Search over biaxial strain in the (001) plane for the mean nearest-neighbour distance of HfTiPb2O6 (Pmm2)

HfTiPb2O6 (Pmm2): the biaxial strain in the (001) plane that gives a mean nearest-neighbour distance of 2.063 Å within 0.001 Å is sought. Each run uses PBEsol in SIESTA 5.4.2. Only 0, +0.8, +1.6 and +2.4 % are open for calculation.

The first calculation, at 0 %, returns 2.052 Å.

As stretching a crystal usually moves its atoms apart, a value that is too low calls for a step toward +0.8 %. That run gives 2.058 Å.

Drawing a line through the last two results gives about +1.47 %. At +1.6 % the result is 2.062 Å.

The target is met within tolerance after three runs. No further runs.